A crystal with a band gap of 4.307 eV (tolerance 0.300 eV) is sought among 9 crystals that contain nitrogen. Each candidate is calculated in turn, using evGW@r2SCAN in VASP. Relaxation of the structures had been done with r2SCAN in advance. Already available for all candidates is the mean atomic mass:

```
candidate,structure,mean atomic mass (u)
AlB2N3,Imm2,15.1
AlIn2N3,Imm2,49.8
NaN3,C2/m,16.3
LaN,rock salt,76.5
LiN3,C2/m,12.2
YN,rock salt,51.5
AlGa2N3,Imm2,34.7
Al3As2N,I-4m2,40.8
CuBC4N4,P-43m,17.8
```

For crystals that contain nitrogen, a higher mean atomic mass has mostly been found together with a smaller band gap in earlier results. The next candidate was selected on this basis. Starting with Al3As2N, a band gap of 1.309 eV is obtained. To raise the value, CuBC4N4 is calculated (mean atomic mass 17.8 u, lower): 6.307 eV. A straight line through the last two results puts the target at a mean atomic mass of about 27.0 u. Of those left, AlGa2N3 comes nearest (34.7 u) and gives 4.402 eV. This result meets the target of 4.307 eV, so the crystal sought has been found, after three runs.